The density across crystals of space group C2/m: finding a match to a target

Which of 16 crystals of space group C2/m has a density of 5.021 g/cm³, to within 0.300 g/cm³? We calculate the density with PBEsol in VASP 6.6.1, one candidate at a time. The candidates and their known mean atomic masses are as follows.

\begin{tabular}{lr}
\hline
candidate & mean atomic mass (u) \\
\hline
AgAu6 & 184.24 \\
Rb3GaO3 & 53.45 \\
Y2ScAlGa4N8 & 40.04 \\
Co3Ni2Si10 & 38.34 \\
Al7GaAs8 & 53.62 \\
Ba4Mg2P3Cl3 & 66.43 \\
SiGe2Sn3N8 & 45.82 \\
TiNbMo2 & 83.17 \\
TaPt2Te2Se4 & 126.91 \\
Cd2GeSn2O8 & 50.99 \\
Al4Ag & 43.16 \\
MnCo3Ni2Pt2 & 92.41 \\
Zr4W3N7 & 72.46 \\
Ga2In2GeO8 & 43.82 \\
MnSb4 & 108.40 \\
TiRuBi2O6 & 66.29 \\
\hline
\end{tabular}

For crystals of space group C2/m, previous results suggest that the density is mostly higher where the mean atomic mass is higher. The choice is guided by this. We start with Cd2GeSn2O8, whose density comes out as 6.163 g/cm³. To bring the value down, we pick Co3Ni2Si10, whose mean atomic mass of 38.34 u is lower. This yields 5.050 g/cm³. Since the result lies within the tolerance, this is the crystal sought and no further candidates need checking.